Tuning the lattice parameter a of ZrMn4Al8 (I4/mmm) through the pressure

The aim of this part of the work was to locate the pressure for which the lattice parameter a of ZrMn4Al8 (I4/mmm) equals 8.6201 Å within a tolerance of 0.0080 Å. The calculations were carried out with PET-OMat-S in UPET 0.3.1. Since runs are possible only at 0, 2, 4, 6 and 8 GPa, the answer is restricted to these values.

At 6 GPa, the initial run gives 8.5851 Å. It is known that pressure usually shortens the lattice parameters. As the current result was too low, this pointed to 4 GPa as the next setting, and the run there gave 8.6217 Å. This is close enough to the target of 8.6201 Å to fall within the tolerance, which ended the search. An interpolation between the calculated points places the exact value of 8.6201 Å at approximately 4.09 GPa.